The band gap of W3MoSe6S2 (P3m1) is to be brought to 1.032 eV, within 0.010 eV, by choosing the biaxial strain in the (0001) plane. Each run is an HSE06@PBE calculation in GPAW 26.7.0. The geometries used here come from relaxations with PBE+D3(BJ). The runs are restricted to -1.6, -0.8, 0, +0.8 and +1.6 %, and no other settings are available.

Run 1 at 0 %: 0.968 eV. Too low, but the direction cannot be judged from one point. A second run at +1.6 % gives 0.787 eV.

Linearly, the target would lie at about -0.57 %. The closest setting available is -0.8 %. It gives 0.999 eV. Continuing in the same direction, at -1.6 % the result is 1.034 eV. The result agrees with the target of 1.032 eV within the tolerance, so no further runs are needed.